## Screening crystals of space group I4/mmm by density

The task is to find which of 11 crystals of space group I4/mmm has a density of 9.4 g/cm³, to within 0.3 g/cm³. Calculations with CHGNet 0.3.0 in the chgnet package give the density of one candidate at a time. For every candidate, the mean atomic mass is available beforehand and appears in the table below.

```
candidate	mean atomic mass (u)
Nb2O5	38.0
Ba2SnO4	65.3
Cu2Pd	77.8
Ag3Sn	110.6
BaCu2As2	82.9
LaMn2Si2	61.0
TiAl3	32.2
ZrAu2	161.7
Ta2O5	63.1
Nb4N3	59.1
V2O5	26.0
```

For crystals of space group I4/mmm, earlier results link a higher mean atomic mass to a higher density in most cases, and the search relies on this link.

We begin with Nb2O5 and obtain 3.2 g/cm³. The result falls short of the target. We turn to a crystal with a higher mean atomic mass, BaCu2As2 with 82.9 u, and obtain 6.6 g/cm³. A straight line through the last two results puts the target at a mean atomic mass of about 119.9 u. Of the candidates left, Ag3Sn comes nearest with 110.6 u, and it gives 9.4 g/cm³. This meets the target of 9.4 g/cm³, so this crystal is the one sought.